**Finding a crystal with a chosen mean nearest-neighbour distance among crystals of space group R-3c**

Here we have 10 crystals of space group R-3c, and we look for one with a mean nearest-neighbour distance of 1.8193 Å, within 0.0100 Å. The mean nearest-neighbour distance is calculated for one candidate at a time with LDA in the unnamed code. Here is the mean atomic mass of each candidate, which is already known:

```
candidate,mean atomic mass (u)
SrNbO3,46
In2O3,56
Sr3CdIrO6,60
LiS3N,23
YScO3,36
LuScO3,54
ScTiO3,28
Ga2O3,37
Al2O3,20
Sc2O3,28
```

We can use a trend seen in earlier results for crystals of space group R-3c. Those with a higher mean atomic mass mostly have a larger mean nearest-neighbour distance, which tells us where to look.

For YScO3, the first one we try, the mean nearest-neighbour distance is 1.9953 Å.

Too high. So we look for a lower mean atomic mass and choose LiS3N, at 23 u. Its result is 1.8228 Å.

This crystal meets the target of 1.8193 Å, so no more candidates need to be checked. In total the search took two runs.